### Choosing the strain along [110] under uniaxial stress that gives BaTiO3 (cubic perovskite) a target volume per atom

Suppose we need BaTiO3 (cubic perovskite) with a volume per atom of 12.67 Å³, within 0.01 Å³. Which strain along [110] under uniaxial stress achieves this? Calculations with vdW-DF-C09 in SIESTA will tell. Calculations are available only at the following settings: 0, +0.5, +1 and +1.5 %.

We begin at 0 % and obtain 12.64 Å³. So far the result is too low. We know that stretching a crystal usually gives it more volume. Following that, the next run uses +1 % and yields 12.71 Å³. Drawing a straight line through the last two points gives an estimate of about +0.43 %. We run the nearest setting, +0.5 %, and get 12.67 Å³. The search ends at +0.5 % with 12.67 Å³, after three runs.